This record addresses the following question: at which number of layers does the electron affinity of BeCl2 (CdI2 type) reach 1.300 eV, within 0.006 eV? The answer is determined by calculations with PBE+D3(BJ) in GPAW with local orbitals. Results exist for the settings 1, 2, 3 and 4 layers only. Intermediate settings were not computed.

The search begins at 2 layers, where the result is 1.375 eV. The value is too high, and a single point does not indicate the direction of change. A second run at 4 layers gives 1.412 eV. The change went in the wrong direction. The search therefore turns to 1 layer, which gives 1.301 eV. As the result falls within the tolerance, the search is complete.

The runs described above are listed in the table below in the order in which they were carried out.

| layers | electron affinity (eV) |
|---|---|
| 2 | 1.375 |
| 4 | 1.412 |
| 1 | 1.301 |